Target: a density of 5.870 g/cm³ ± 0.010 g/cm³ for Ga2AsN (R3m), by adjusting the biaxial strain in the (0001) plane. Calculations: LDA, CP2K 2026.2. Runs are only possible at the settings -0.8, 0, +0.8 and +1.6 %.

A first run at 0 % yields 5.796 g/cm³. The value so far is too low. Since stretching a crystal usually lowers its density, the next setting is -0.8 %, which gives 5.865 g/cm³. This is within the tolerance, so the search ends.